A substitution energy of 5.24 eV, with a tolerance of 0.20 eV, is to be found among 13 phosphorus-doped crystals. Each candidate is calculated separately with PBEsol in the unnamed plane-wave code. The following table lists the previously calculated change in volume per atom of each candidate.

| candidate | crystal structure | defect | change in volume (%) |
|---|---|---|---|
| Ga2Ag2TeS3 | C2 | P-doped, cell of 32 atoms | -0.06 |
| Pt2TeSe2S | Cm | P-doped, cell of 36 atoms | -0.72 |
| Hf6O | P-31c | P-doped, cell of 42 atoms | 2.12 |
| SiGeO4 | P2_1 | P-doped, cell of 24 atoms | 6.37 |
| BaBiO3 | R-3 | P-doped, cell of 30 atoms | 3.43 |
| HfTa4C5 | C2/m | P-doped, cell of 30 atoms | 2.95 |
| CdCu2GeSe4 | I-42m | P-doped, cell of 32 atoms | -1.01 |
| Pb3SeS2 | I4/mmm | P-doped, cell of 30 atoms | -0.79 |
| GeSn | P-3m1 | P-doped, cell of 36 atoms | -0.07 |
| Mg3Nb6O11 | P-3m1 | P-doped, cell of 40 atoms | 2.84 |
| Cd3SeS2 | Cm | P-doped, cell of 36 atoms | -0.75 |
| YC2 | I4/mmm | P-doped, cell of 24 atoms | 2.67 |
| Ga2SbAs | R3m | P-doped, cell of 28 atoms | -0.81 |

Earlier results for phosphorus-doped crystals indicate that those with a larger change in volume per atom mostly have a higher substitution energy, and the choice was guided by this.

A first calculation for P-doped Pt2TeSe2S yields 0.14 eV. As the result is below the target, P-doped SiGeO4 was chosen next for its larger change in volume per atom (6.37 %). This gives 5.25 eV. The result lies within tolerance, so this is the crystal being searched for.